# KLiH2S2 (P-4m2): the pressure that gives a wanted band gap

At which pressure does the band gap of KLiH2S2 (P-4m2) reach 1.755 eV, within 0.080 eV? Calculations with PBEsol in VASP 6.6.1 answer this. The calculations are limited to 0, 4, 8, 12 and 16 GPa.

The run at 0 GPa comes first and gives 2.978 eV. Since the first run was already at an end of the range and came out too high, all remaining settings lie on one side. 4 GPa is next and gives 2.922 eV. Right direction, too short a step. Going on to 12 GPa gives 1.772 eV. This lies close enough to the target of 1.755 eV, and the search is complete after three runs.